The strain along [1-100] under uniaxial stress that gives P (R-3m) a chosen volume per atom

The target is a volume per atom of 15.44 Å³ for P (R-3m), within 0.01 Å³. The setting to vary is strain along [1-100] under uniaxial stress. Each run uses r2SCAN+D3(BJ) in GPAW 26.7.0. The settings at which a calculation may be performed are restricted to -1, -0.5, 0, +0.5 and +1 %.

The first run is at 0 %. It gives 15.52 Å³. So far the result was too high. It is known that stretching a crystal usually gives it more volume. That pointed to -1 % as the next setting. The run gave 15.44 Å³. The target is 15.44 Å³, and this is within the tolerance. We stop here.